Calculations with PBE+D3(BJ) in GPAW 26.7.0 are used to find the biaxial strain in the (0001) plane at which the in-plane stress of SnSeS (P3m1) equals 1.088 GPa to within 0.200 GPa. Calculations are restricted to the settings -1.6, -0.8, +0.8 and +1.6 %.

The first run, at -0.8 %, gives -1.096 GPa.

Status: the value is too low. It is known that more stretching needs more tensile stress. Setting +0.8 % lies on the side this indicates, and its result is 1.042 GPa. The search ends here, since the result is close enough to the target. Total: two runs.